## Picking one crystal from point defects in crystals that contain arsenic by its change in volume per atom

Among 13 point defects in crystals that contain arsenic, one with a change in volume per atom of -1.06 %, within 0.10 %, is sought. Each candidate gets its own PBE calculation in VASP 6.6.1.

From earlier calculations, distance to the site's neighbours for each candidate is as follows.

```json
[
  {"candidate": "GaIn4Sb3As2", "crystal structure": "R3m", "defect": "Sn-doped, cell of 30 atoms", "mean distance to neighbours (Å)": 2.809},
  {"candidate": "AlNi2As", "crystal structure": "Pmn2_1", "defect": "12.5% Zn, −0.8% biaxial strain in the (001) plane", "mean distance to neighbours (Å)": 2.570},
  {"candidate": "Ca3SbAs", "crystal structure": "Pmm2", "defect": "8.33% La, −1% biaxial strain in the (001) plane", "mean distance to neighbours (Å)": 3.332},
  {"candidate": "In6AsP5", "crystal structure": "Cm", "defect": "S-doped, cell of 24 atoms", "mean distance to neighbours (Å)": 2.683},
  {"candidate": "AlGaSbAs", "crystal structure": "P3m1", "defect": "In-doped, cell of 36 atoms", "mean distance to neighbours (Å)": 2.741},
  {"candidate": "AlGa3InAs5", "crystal structure": "Imm2", "defect": "20% Si", "mean distance to neighbours (Å)": 2.471},
  {"candidate": "BAs", "crystal structure": "I-4m2", "defect": "25% C, −0.8% biaxial strain in the (001) plane", "mean distance to neighbours (Å)": 2.081},
  {"candidate": "In3AsP2", "crystal structure": "P3m1", "defect": "Zn-doped, cell of 24 atoms", "mean distance to neighbours (Å)": 2.467},
  {"candidate": "GaIn2As3", "crystal structure": "P3m1", "defect": "Cd-doped, cell of 24 atoms", "mean distance to neighbours (Å)": 2.646},
  {"candidate": "Li4Zn4AsP3", "crystal structure": "P-43m", "defect": "Sn-doped, cell of 48 atoms", "mean distance to neighbours (Å)": 2.631},
  {"candidate": "ZrHfAs2", "crystal structure": "P-6m2", "defect": "Sn-doped, cell of 32 atoms", "mean distance to neighbours (Å)": 2.916},
  {"candidate": "Al3SbAs2", "crystal structure": "Imm2", "defect": "Zn-doped, cell of 30 atoms", "mean distance to neighbours (Å)": 2.533},
  {"candidate": "Al5GaAsP5", "crystal structure": "Cm", "defect": "6.67% S", "mean distance to neighbours (Å)": 2.450}
]
```

Among point defects in crystals that contain arsenic, a larger distance to the site's neighbours has mostly gone with a larger change in volume per atom in earlier results, so that guides which candidate to try. A first calculation for Zn-doped Al3SbAs2 gives -0.25 %. Since the value is too high, Al5GaAsP5 with 6.67% S is tried next for its smaller distance to the site's neighbours of 2.450 Å. It gives -0.44 %. The last two results give a linear estimate of about 2.179 Å for the distance to the site's neighbours. Among the remaining crystals BAs with 25% C is closest, at 2.081 Å. It gives -1.03 %. Close enough to -1.06 %, so this crystal is the one looked for.